**Tuning the volume per atom of Ni3PtSi3Ge (Pm) through the biaxial strain in the (010) plane**

We searched for the biaxial strain in the (010) plane that gave Ni3PtSi3Ge (Pm) a volume per atom of 13.161 Å³, within 0.003 Å³. The calculations used PBEsol in VASP 6.6.1. The answer had to come from runs at 0, +1.5, +3 and +4.5 %. Those were the only settings allowed.

A first run at +1.5 % came out at 13.084 Å³. So far the result was too low. It is known that stretching a crystal usually gives it more volume. That pointed to +3 % as the next setting. The run gave 13.152 Å³.

That moved toward the target, but too little. We went further, to +4.5 %. It gave 13.168 Å³. The search ended without a match. +3 % and +4.5 % sat next to each other, and the target of 13.161 Å³ lay between their results. Both missed the tolerance. +4.5 % was closer and gave 13.168 Å³. Straight-line interpolation placed the target near +3.8 %.

For reference, every run is listed below in the order it was made.

```
strain (%)  volume per atom (Å³)
1.5                       13.084
3                         13.152
4.5                       13.168
```